For Na2TaNbO6 (R3), the question was at which biaxial strain in the (0001) plane its mean nearest-neighbour distance would equal 2.0501 Å, within 0.0020 Å. It was answered with CHGNet 0.3.0 calculations run in the chgnet package. The calculations could be set up only at the following settings: -1, 0, +1 and +2 %.

The starting point was 0 %, where the value came out as 2.0307 Å. The value so far was too low. Since stretching a crystal usually moves its atoms apart, the next run used +1 %, which gave 2.0426 Å. From the last two runs, a linear estimate placed the target near +1.6 %. The closest setting that could be used was +2 %, where the value was 2.0507 Å. That value was close enough to 2.0501 Å, and the search stopped there, having taken three runs.